Among 12 films that contain platinum, one is to be found whose net spin moment per atom equals 1.22 μB within a tolerance of 0.05 μB. The candidates are calculated one after another, with PBEsol in Quantum ESPRESSO. The table below lists the density of states near the Fermi level of the candidates, taken from earlier calculations.

| candidate | crystal structure | film | DOS within 0.2 eV of the Fermi level (states/eV per atom) |
|---|---|---|---|
| CrPtSb2(10-10) | P-3m1 | 3.6 Å | 0.63 |
| CoPt(110) | P4/mmm | 9.4 Å | 1.40 |
| CoNiPt2(110) | Pmmm | 8.6 Å | 1.18 |
| Ni4AuPt(110) | – | 8 Å, Au at the surface | 1.60 |
| Ni2Pt(10-11) | P-3m1 | 6.4 Å | 1.64 |
| MnAlPt(11-20) | P6_3/mmc | 8.6 Å | 0.72 |
| Fe3CoNiPt(110) | P4mm | 3.7 Å | 0.90 |
| MnFe2NiPt2(110) | P4/mmm | 7.6 Å | 0.94 |
| NiPt(11-20) | R-3m | 4.0 Å | 1.79 |
| CoNi2Pt2(010) | Imm2 | 3.6 Å | 1.55 |
| FeNi4Pt(110) | – | 8 Å, Fe at the surface | 1.15 |
| Fe2Co2NiPt(010) | Amm2 | 3.6 Å | 1.37 |

Earlier results for films that contain platinum show a tendency for a higher density of states near the Fermi level to go with a smaller net spin moment per atom, and this tendency guides the search.

1. For NiPt(11-20), taken first, the net spin moment per atom comes out as 0.69 μB.
2. A value below the target calls for a crystal with a lower density of states near the Fermi level. The choice falls on CoPt(110) (1.40 states/eV per atom), which yields 1.18 μB.

This crystal is therefore the one sought, and the search is ended.